This memo tracks a search on InCu2 (P6_3/mmc). The pressure is varied until the lattice parameter c is 5.1940 Å within 0.0050 Å. All runs use r2SCAN in VASP 6.6.1. The run grid is fixed at 0, 2.5, 5 and 7.5 GPa. Points between these settings cannot be run.

We begin at 0 GPa and get 5.2907 Å.

Current result: too high. From physics, pressure usually shortens the lattice parameters. So the search moves to 5 GPa. Result: 5.2212 Å.

The last two points, joined by a straight line, hit the target near 7.0 GPa. Next run: 7.5 GPa. Result: 5.1917 Å.

The target was 5.1940 Å. This result is within the tolerance, so the search stops.